# Finding the biaxial strain in the (0001) plane at which AlB2PN2 (P3m1) reaches a chosen mean nearest-neighbour distance

Suppose we need AlB2PN2 (P3m1) with a mean nearest-neighbour distance of 1.647 Å, within 0.001 Å. Which biaxial strain in the (0001) plane achieves this? Calculations with PBEsol in Quantum ESPRESSO 7.5 will tell. Calculations are available only at the following settings: -3, -2, -1 and 0 %.

A first calculation at 0 % returns 1.650 Å. The value so far is too high. Because stretching a crystal usually moves its atoms apart, the next setting should lie on the side this indicates, so we try -2 %. It gives 1.642 Å. The linear estimate from the last two runs is about -0.7 %. Taking the nearest setting, -1 %, we find 1.647 Å. This is within the tolerance, so the search ends.

Gathered in one place, the runs of this exercise are listed below in the sequence in which they were made.

```
strain (%)  mean nearest-neighbour distance (Å)
0                                         1.650
-2                                        1.642
-1                                        1.647
```